# Matching a set density of states near the Fermi level within crystals that contain palladium

Among 14 crystals that contain palladium, one with a density of states near the Fermi level within 0.009 states/eV per atom of 0.355 states/eV per atom is sought. Calculations with HSE06 in VASP 6.6.1 are run for one candidate at a time. For the crystal structures, a prior relaxation with r2SCAN was used. Below, each candidate is shown with its mean atomic mass, which is available in advance.

\begin{tabular}{lrr}
\hline
candidate & structure & mean atomic mass (u) \\
\hline
Ti3Pd5 & P4/mmm & 84 \\
Pd3Sn & Fm-3m & 109 \\
NiPd2IrSi4 & Pm & 72 \\
In2Pd & antifluorite & 112 \\
CuPd2Sn & Heusler & 99 \\
CoNiPdSi6 & P3m1 & 44 \\
AlCuPd2 & Heusler & 76 \\
PdSe2 & Pnnm & 88 \\
NiPdSi2 & Pmm2 & 55 \\
MnPd2Sn & Heusler & 97 \\
InCuPd2 & Heusler & 98 \\
In3Pd2 & P-3m1 & 111 \\
Hf3Pd5 & P4/mmm & 133 \\
CoPdO2 & R-3m & 49 \\
\hline
\end{tabular}

Among crystals that contain palladium, a higher mean atomic mass has mostly gone with a higher density of states near the Fermi level in earlier results, and the search uses this as a guide.

First in line is PdSe2, with a density of states near the Fermi level of 0.400 states/eV per atom.

That is too high, so a crystal with a lower mean atomic mass comes next: AlCuPd2, with 76 u. It gives 0.328 states/eV per atom.

The last two results, joined by a straight line, point to a mean atomic mass near 80 u. Next is Ti3Pd5, whose mean atomic mass of 84 u is the closest remaining. The result is 0.357 states/eV per atom.

The target of 0.355 states/eV per atom is met by Ti3Pd5, at 0.357 states/eV per atom, and the search ends after three runs.